The task is to find, among 10 crystals of space group R-3m, a crystal with a longitudinal speed of sound of 3.72 km/s, within 0.20 km/s. Candidates are calculated one after another with PET-MAD-S 1.6 in UPET. Values of the volume per atom from earlier calculations are available for all candidates and are listed below.

```
candidate  volume per atom (Å³)
CdPbSe2                  26.060
CdPbTe2                  31.453
RbClF2                   19.013
CdPbS2                   23.268
Ag2BrF                   18.750
Zr4HfN5                  12.066
Ta4MoC5                  10.949
Zr2HfV2N5                10.655
ZnGeN2                    9.489
Li4AgBr5                 21.284
```

The choice is guided by earlier results for crystals of space group R-3m, which show that those with a larger volume per atom mostly have a lower longitudinal speed of sound. For Zr4HfN5, taken first, the result is 6.75 km/s. The value is above the target, which points to a larger volume per atom. Accordingly, CdPbSe2 (volume per atom 26.060 Å³) is calculated and gives 3.42 km/s. A straight line through the last two results puts the target at a volume per atom of about 24.799 Å³. Of the remaining candidates, CdPbS2 comes nearest (23.268 Å³), and it gives 3.83 km/s. Since this is within the tolerance, this crystal is the one that was looked for.